## Using the share of Si replaced by Ge to reach a target lattice parameter a for Pd2Si (P-62m)

Using PBE in GPAW 26.7.0, we will search for the share of Si replaced by Ge at which the lattice parameter a of Pd2Si (P-62m) comes to 6.62 Å, allowing a deviation of 0.01 Å. In this tutorial, the only settings we can run are 0, 33.3, 66.7 and 100 %.

To begin, a run at 0 % yields 6.54 Å. With the first run at the end of the range and its value too low, the settings on one side are all that is left. The run with 66.7 % gives 6.68 Å.

Next, we draw a straight line through the last two points. It meets the target near 38 %, so we run at 33.3 %, the closest setting, and get 6.62 Å. Here the result matches the target of 6.62 Å within the tolerance, and the search ends.